We calculate the density of 15 crystals that contain selenium one by one with rev-vdW-DF2 in VASP until one reaches 6.09 g/cm³ within 0.10 g/cm³. Each candidate comes with a known mean atomic mass, collected in the table below.

| candidate | structure | mean atomic mass (u) |
|---|---|---|
| VMoSn2Se8 | Pm | 84.67 |
| Ti3MoTe4Se4 | P3m1 | 88.82 |
| NbMoSnSe6 | P3m1 | 86.82 |
| Cd2TeSe | P4mm | 107.85 |
| SnPbSeC | P3m1 | 104.22 |
| TaSeS | R3m | 97.33 |
| Ge3SnSe4 | Cm | 81.56 |
| ZrTi2Sn2Se10 | C2/m | 80.94 |
| Pt2Se3S | Cm | 109.86 |
| Pd4SnTe5Se5 | P3m1 | 105.15 |
| TiNiP2Se6 | C2 | 64.23 |
| GaSb3Te2SeS3 | Cm | 86.54 |
| Ti4Te6SeS | Pm | 89.01 |
| VPtSe4 | P-3m1 | 93.65 |
| Ge2Sb2Se5 | P-3m1 | 87.07 |

Earlier results for crystals that contain selenium show that those with a higher mean atomic mass mostly have a higher density. This guides the choice of candidates. The search starts at SnPbSeC, whose density is 6.88 g/cm³. The value exceeds the target, so we move to TaSeS, whose mean atomic mass of 97.33 u is lower. It gives 7.82 g/cm³. Contrary to the rule of thumb, TaSeS takes the result further from the target, which shows that the mean atomic mass is not all that counts. To bring the result down, we take a crystal with a lower mean atomic mass, namely ZrTi2Sn2Se10 at 80.94 u. Its result is 5.50 g/cm³. From a linear estimate through the last two results, the target lies at a mean atomic mass of about 85.11 u. The closest remaining crystal, VMoSn2Se8 (84.67 u), gives 6.04 g/cm³. The result matches the target within the tolerance, which identifies this crystal as the one sought.